Aim: the strain along [001] under uniaxial stress that brings the uniaxial stress of AlAs (zinc blende) to 0.61 GPa, within 0.10 GPa. Method: PBE+D3 in CP2K. The set of settings I can compute is fixed to -1.6, -0.8, +0.8 and +1.6 %, and no other setting can be checked.

The first run, at -0.8 %, gives -0.56 GPa. So far the value is too low. It is known that more stretching needs more tensile stress. I therefore choose +0.8 % as the next setting and obtain 0.58 GPa. That meets the target of 0.61 GPa within the tolerance, and the search ends after two runs.